The task is to find, among 11 crystals that contain nitrogen, one with a minimum direct gap of 1.0 eV, within 0.2 eV. Candidates are calculated one after another with r2SCAN+rVV10 in VASP 6.6.1. All calculations start from structures previously relaxed with r2SCAN. For all candidates, the mean atomic mass is known in advance:

```
candidate  structure  mean atomic mass (u)
Ge3Sn3N8         P-6                 49.01
Sc4InN5         R-3m                 36.47
Al4As2PN          Cm                 37.84
TiZnN2          P3m1                 35.32
Sc4GaN5         R-3m                 31.96
In6P5N          P31m                 71.48
MgCd2C3N6       C2/m                 30.77
AlB4P4N          R3m                 20.81
CsN3          P4/mmm                 43.73
Ba2NF          P-3m1                 76.92
NaCNO            R3m                 16.25
```

Earlier results for crystals that contain nitrogen show that those with a higher mean atomic mass mostly have a smaller minimum direct gap, and we use this to guide the choice.

Starting with MgCd2C3N6, we obtain 3.0 eV.

Because the last result is too high, the next choice is Ge3Sn3N8, a crystal with a higher mean atomic mass (49.01 u). It gives 1.1 eV.

This crystal therefore meets the target of 1.0 eV, and the search is complete.